Using r2SCAN in VASP, we calculate the effective electron mass of 17 crystals that contain gallium one at a time until one reaches 0.500 mₑ, within 0.020 mₑ.

Earlier calculations provide the minimum direct gap for all of the candidates, summarised in the table that follows.

```
candidate	minimum direct gap (eV)
GaBN2 (P-4m2)	3.9
Y2ScGaN4 (R-3m)	1.8
AlGaIn2S5O (Cm)	1.2
LuGaO3 (cubic perovskite)	4.4
YSc2GaN4 (Cmmm)	0.9
GaInS3 (P6_3/mmc)	0.3
ZnGaIn3CdO8 (R3m)	1.8
Al3Ga2In2As7 (I-4m2)	1.2
AlGa2In3N6 (Cm)	1.1
Y2ScGaO6 (R3)	5.0
LiGaC (P6_3/mmc)	1.9
AlGaIn2N4 (Cm)	1.1
GaIn3Te2Se2 (C2)	0.5
Sc4GaIn3N8 (Pm)	1.7
Al2Ga3N5 (I-4m2)	3.1
Ga4As3F3 (Cm)	1.3
AlGa2SbAs2 (Imm2)	0.8
```

For crystals that contain gallium, earlier results indicate that the effective electron mass is mostly larger where the minimum direct gap is larger. This relation helps in choosing which candidate to try.

Starting with ZnGaIn3CdO8, we obtain an effective electron mass of 0.209 mₑ. That falls short of the target, which points to a larger minimum direct gap. The next candidate is GaBN2 (3.9 eV), and it yields 0.458 mₑ. A linear estimate from the last two results suggests a minimum direct gap near 4.3 eV. The closest remaining candidate is LuGaO3, with 4.4 eV, which yields 0.497 mₑ. With 0.497 mₑ, LuGaO3 meets the target of 0.500 mₑ, and the search ends after three runs.